**Finding the biaxial strain in the (100) plane at which ThPt2Si2 (I4/mmm) reaches a target density**

At which biaxial strain in the (100) plane does the density of ThPt2Si2 (I4/mmm) reach 12.94 g/cm³, within 0.02 g/cm³? Calculations with PET-MAD-S 1.6 in UPET 0.3.1 should answer this. Keep in mind that runs are restricted to -3.6, -2.4, -1.2 and 0 %.

We start at 0 % and get 12.77 g/cm³.

So far the result is too low. We know that stretching a crystal usually lowers its density. That points to -1.2 %, which gives 12.93 g/cm³.

This meets the target, and we stop.